## Searching crystals of three elements for a given volume per atom

Among 10 crystals of three elements, the search looks for one with a volume per atom of 26.4 Å³ (within 0.6 Å³). Each candidate is calculated separately with PBE in VASP. Below, the candidates are listed with their mean atomic mass, which did not need to be calculated for the search.

| candidate | mean atomic mass (u) |
|---|---|
| Rb3AuO2 (R-3c) | 81 |
| Co3Ni5B4 (Amm2) | 43 |
| Ti5Cr2Rh (I4/mcm) | 56 |
| Ga3Au3Bi2 (Pmm2) | 152 |
| NaLiS2 (P3m1) | 24 |
| Mn5Ge4Sn3 (I4mm) | 77 |
| Hg2TeS (P-4m2) | 140 |
| LuPtSn (P-62m) | 163 |
| PrBrO (P4/nmm) | 79 |
| Fe4Si3Sn (R3) | 53 |

Within crystals of three elements, previous results show a link between the two properties: a higher mean atomic mass mostly means a larger volume per atom. The next candidate is chosen with this in mind.

The search starts with Mn5Ge4Sn3, whose volume per atom turns out to be 17.2 Å³. The last result is too low, so a crystal with a higher mean atomic mass is next: Hg2TeS, whose mean atomic mass is 140 u. It gives 31.8 Å³. To bring the result down, the search picks a crystal with a lower mean atomic mass: Rb3AuO2 (81 u). It gives 26.3 Å³. The search stops here, since this crystal is the one that was looked for.